Which of these 12 crystals that contain magnesium has a minimum direct gap of 1.3 eV, within 0.1 eV? I calculated the minimum direct gap one candidate at a time with PBEsol in VASP 6.6.1. We already have the volume per atom for all candidates from earlier calculations:

| candidate | structure | volume per atom (Å³) |
|---|---|---|
| MgS | P6_3mc | 22.5 |
| Mg3AsP | Cmme | 22.4 |
| Mg2Zn2Te3Se | Pm | 29.0 |
| MgSnO3 | Pca2_1 | 11.0 |
| Mg2ZnCdS4 | Pm | 22.2 |
| Mg2Cd3TeS4 | I-4m2 | 25.5 |
| BaMg2N2 | P-3m1 | 15.5 |
| Na2MgSiO4 | C222_1 | 12.9 |
| Mg3CdO4 | C2/m | 10.3 |
| Ca2MgO3 | P-3m1 | 12.2 |
| Mg6SO5 | P2/m | 10.7 |
| Mg3AsN | Pnma | 14.9 |

Earlier results for crystals that contain magnesium show that those with a larger volume per atom mostly have a smaller minimum direct gap. That guides which candidate to try.

The first run is for Mg3CdO4: 2.7 eV.

That's too high, so next is a crystal with a larger volume per atom: BaMg2N2, at 15.5 Å³. It gives 1.3 eV.

This result fits, so this crystal is the answer and the search ends.